For InS (single layer) we are looking for the biaxial strain in its plane that gives an electron affinity of 4.426 eV, with a tolerance of 0.040 eV. The calculations use r2SCAN in VASP. We took the structures as relaxed with PBEsol and did not relax them again. Keep in mind that runs are possible only at 0, +1.5, +3 and +6 %, and at no other setting.

We begin at 0 %, which gives 4.250 eV. Starting at the edge of the available settings gave a value below what we want. Nothing lies past that edge, so the search can only continue inward, with +1.5 %. That run gives 4.419 eV. Close enough, so no further runs are needed.